Calculations with LDA in the unnamed code were used to determine at which thickness of a film with (11-20) faces the surface energy of CdNiO2 (P3m1) came to 0.638 J/m², within 0.007 J/m². Only the settings 4.9, 6.5, 8.1 and 9.8 Å were available for the runs.

A first run was made at 8.1 Å and gave 0.673 J/m².
The value was too high. Since one run alone did not show which way to go, a second run followed at 4.9 Å, giving 0.763 J/m².
Since the last step had led away from the target, the search turned to the other side, to 9.8 Å, which gave 0.633 J/m².
The search was therefore finished, having reached 0.638 J/m² within the tolerance.